Finding the biaxial strain in the (0001) plane at which CaMn2As2 (P-3m1) has a given minimum direct gap

We want the minimum direct gap of CaMn2As2 (P-3m1) to be 1.047 eV, within 0.008 eV. The question is which biaxial strain in the (0001) plane gives this. Calculations with rSCAN in VASP answer it. Before these calculations, the structures had been relaxed with PBE. Calculations are available only at -1, 0, +1 and +2 %.

At 0 %, the first calculation gives 1.109 eV. This is too high. One run does not show which way to go. So a second run is made at +2 %. It gives 1.219 eV. A linear estimate from the last two runs gives about −1.1 %. The nearest available setting is −1 %. There we get 1.052 eV. At −1 % we get 1.052 eV. This is close enough to 1.047 eV. In total we made three runs.